# Tuning the minimum direct gap of GeSnO4 (I4_1md) by biaxial strain in the (001) plane

At what biaxial strain in the (001) plane does GeSnO4 (I4_1md) have a minimum direct gap of 0.34 eV, to within 0.01 eV? I find out with calculations in SIESTA 5.4.2, using revPBE+D3. The available settings are limited to -1.5, 0, +1.5 and +3 %. No other settings can be run.

At 0 % the result is 0.36 eV. The value is above the target. A single run does not tell me the direction, so I try -1.5 % next and get 0.46 eV.

The last step went the wrong way, so I turn to +1.5 %, on the other side. It gives 0.30 eV. The target of 0.34 eV lies between the results for 0 % and +1.5 %, which are neighbouring settings, but neither result is within the tolerance. The closest is 0 %, with 0.36 eV. A straight line between the two results reaches the target at about +0.5 %.